Tuning the volume per atom of ZnS (P6_3mc) through the biaxial strain in the (11-20) plane

The question here is which biaxial strain in the (11-20) plane brings the volume per atom of ZnS (P6_3mc) to 20.1 Å³ within 0.1 Å³, and we address it with Stillinger-Weber in LAMMPS 22 Jul 2025. Runs were possible at -0.8, 0, +0.8 and +1.6 % and at no other settings, which limits the question to these points.

Starting at +0.8 %, the calculation returns 19.9 Å³. The value so far was too low. Because stretching a crystal usually gives it more volume, the next run used +1.6 %, which gave 20.1 Å³. The value is therefore acceptable, and the search concludes after two runs in total.